### AlSb (wurtzite): adjusting biaxial strain in the (0001) plane to reach a set minimum direct gap

This search aimed to find the biaxial strain in the (0001) plane that brings the minimum direct gap of AlSb (wurtzite) to 2.386 eV, within 0.030 eV. All runs used PBE0 in PySCF. All calculations started from structures that had been relaxed with PBEsol. Calculations could be set up at -1.5, -0.75, 0, +0.75 and +1.5 % and at no other settings.

We started at 0 %, which gave 2.253 eV. Because the value was too low and one run gave no direction, we made a second run at +0.75 %. It came out at 2.131 eV. The last two runs, joined by a straight line, pointed to about −0.82 %. The next run was at −0.75 %, the nearest available setting, and gave 2.374 eV. This was close enough to 2.386 eV, which ended the search after three runs.